The question addressed here is at which pressure the mean nearest-neighbour distance of KScSn2O6 (Amm2) comes to 2.083 Å within 0.002 Å. Calculations with PBEsol in VASP provide the answer. Runs can be carried out at 0, 4, 8 and 16 GPa, and at no other setting.

The search begins at 16 GPa, where the result is 2.047 Å.

The value obtained so far is too low. Since pressure usually brings the atoms closer together, the next run uses 4 GPa, which gives 2.082 Å. The result therefore matches the target of 2.083 Å within the tolerance, and no further runs are needed.